# Crystals that contain aluminium and the search for a wanted Debye temperature

The task is to find, among 13 crystals that contain aluminium, a crystal with a Debye temperature of 457.77 K within 6.00 K. We use GFN1-xTB in tblite and treat the candidates one by one.

Before any calculation, we have the mean atomic mass of every candidate, as follows.

| candidate | mean atomic mass (u) |
|---|---|
| AlGa3InAsP4 (Cm) | 55 |
| Al3AsP2 (I-4m2) | 36 |
| AlGa5SbAs5 (Pm) | 73 |
| AlInP2 (Cm) | 51 |
| Al2Ga3InAs6 (C222) | 69 |
| Al5BAs6 (Pmm2) | 50 |
| Al7SbAs2P4 (Cm) | 42 |
| Al2GaIn2P5 (R3m) | 51 |
| Al2InP3 (Imm2) | 44 |
| Al4GaP5 (R3m) | 33 |
| Al2Ga4As5P (P1) | 62 |
| AlGa7Sb2As6 (R3) | 76 |
| AlGa3SbP3 (R3m) | 56 |

The choice of the next candidate follows a trend seen in earlier results for crystals that contain aluminium: a higher mean atomic mass mostly comes with a lower Debye temperature.

For AlGa5SbAs5, our first candidate, the calculation yields 266.36 K. Since the result falls short of the target, the next candidate has a lower mean atomic mass. We take Al4GaP5 (33 u) and find 459.67 K. With this crystal the search reaches its goal. It takes two runs in all.